**Setting the volume per atom of Ni2SiGe (P2_1/m) by biaxial strain in the (001) plane**

Calculations with r2SCAN in VASP are used to locate the biaxial strain in the (001) plane at which the volume per atom of Ni2SiGe (P2_1/m) equals 12.73 Å³ to within 0.03 Å³. Runs are available only at -2, -1, 0, +1 and +2 %.

A first calculation at 0 % yields 12.60 Å³.

Because stretching a crystal usually gives it more volume, a value that is too low calls for a move toward +2 %. That run gives 12.86 Å³.

The last two results, joined by a straight line, point to about +1.0 %. We run the nearest available setting, +1 %, and obtain 12.73 Å³.

This meets the target of 12.73 Å³ within the allowed deviation. No further runs are needed.